### Which strain along [110] under uniaxial stress gives K2InTl (F-43m) the wanted mean nearest-neighbour distance

The mean nearest-neighbour distance of K2InTl (F-43m) was to be brought to 3.497 Å, within 0.004 Å, by choosing the strain along [110] under uniaxial stress. Each run used PBE in Quantum ESPRESSO. Runs were possible only at -2.4, -1.6, -0.8 and 0 %.

A first calculation at -1.6 % returned 3.509 Å. It is known that stretching a crystal usually moves its atoms apart. Because the current value was too high, -2.4 % was chosen next. It gave 3.489 Å. No setting met the tolerance. The target of 3.497 Å lay between the results for -2.4 % and -1.6 %, two neighbouring settings, but neither result came within the tolerance. The closest was -2.4 %, at 3.489 Å. A linear interpolation between the two results reached the target at about -2.08 %.